The aim is an electron affinity of 4.772 eV, within 0.040 eV, among 11 films that contain selenium. Each candidate gets its own LDA calculation in VASP. No relaxation was part of these runs. The structures had already been relaxed with PBEsol.

Known band gaps of the candidates, taken from earlier calculations:

| candidate | crystal structure | film | band gap (eV) |
|---|---|---|---|
| Si3SeO5(110) | – | 11 Å, Se at the surface | 2.4 |
| CdSe(10-10) | wurtzite | 14.9 Å | 0.9 |
| ZrSeO(001) | P2_13 | 11.6 Å | 1.4 |
| ZnCd2SeS2(100) | I-4m2 | 4.1 Å | 1.9 |
| HgSe(10-10) | P3_121 | 13.5 Å | 0.8 |
| Sn3Te2Se(10-10) | P-3m1 | 7.6 Å | 0.4 |
| HgCdSe2(11-20) | P3m1 | 8.7 Å | 1.0 |
| ZnCdSe2(11-20) | R3m | 8.3 Å | 1.5 |
| HfSe2(001) | P2_1/c | 16.2 Å | 0.8 |
| Zn5Se2S3(11-20) | R3m | 7.7 Å | 2.3 |
| Hg2SeS(11-20) | P3m1 | 4.3 Å | 1.4 |

Previous data on films that contain selenium link a larger band gap to a smaller electron affinity in most cases, and that steers which candidate comes next.

First candidate: Hg2SeS(11-20), with an electron affinity of 4.330 eV. Too low. Next is HgSe(10-10), which has a smaller band gap (0.8 eV), giving 4.999 eV. A linear estimate from the last two results places the target near a band gap of 1.0 eV. The closest remaining candidate is HgCdSe2(11-20) (1.0 eV), which gives 4.792 eV. This is the crystal we were looking for, so the search stops here.